There are 14 crystals of space group Imma that contain tungsten to choose from, and the one wanted has a density of 10.6 g/cm³, to within 0.3 g/cm³. Its density is found by calculations with PET-OMAD-S in UPET, done for one candidate after another.

The mean atomic mass of each candidate is already known and is listed in the table below.

| candidate | mean atomic mass (u) |
|---|---|
| TiTaW | 138 |
| HfWS4 | 82 |
| ZrTaW | 152 |
| WSnS4 | 72 |
| WO3 | 58 |
| HfWC2 | 97 |
| ZrNbW | 123 |
| WSnTe4 | 135 |
| ZrVW | 109 |
| WSe3 | 105 |
| ZrWMo | 124 |
| WS3 | 70 |
| AlCuW | 91 |
| TaWC2 | 97 |

The choice of candidates was guided by a trend seen in earlier results for crystals of space group Imma that contain tungsten: those with a higher mean atomic mass mostly have a higher density.

Starting with WSnS4, the density comes out as 5.4 g/cm³.

The result lies below the target, so ZrNbW is tried next, as its mean atomic mass is higher (123 u). It gives 10.8 g/cm³.

The result is within the tolerance, which means this crystal is the answer, found after two runs.